### Selecting from crystals of space group P-62m that contain silicon a crystal of given formation energy

The question is which of 13 crystals of space group P-62m that contain silicon has a formation energy of -0.751 eV/atom, to within 0.020 eV/atom. The formation energy is calculated for one candidate at a time with MACE 0.3.16 at the MACE-MPA-0 level. The mean nearest-neighbour distance of every candidate is already known from previous calculations. The values are as follows.

```
candidate    mean nearest-neighbour distance (Å)
ZrReSi                                      2.60
Ru2Si                                       2.38
NbPdSi                                      2.51
TiNiSi                                      2.43
Ti3Ir3Si2Ge                                 2.51
Pt6Si2Ge                                    2.44
Pd6Si2Ge                                    2.49
Ni6SiGe2                                    2.37
Ti2W3SiC6                                   1.98
Ti3Co3SiGe2                                 2.45
PdPtSi                                      2.45
Ni6Si2Ge                                    2.37
Ir6Si2Ge                                    2.41
```

Which candidate to try is decided with reference to crystals of space group P-62m that contain silicon, for which earlier work shows that a larger mean nearest-neighbour distance is mostly accompanied by a lower formation energy. The calculation for NbPdSi, the first candidate, yields -0.649 eV/atom. The value lies above the target, and ZrReSi, whose mean nearest-neighbour distance of 2.60 Å is larger, is tried next. The result is -0.758 eV/atom. This is the crystal that was sought, and the search ends after two runs.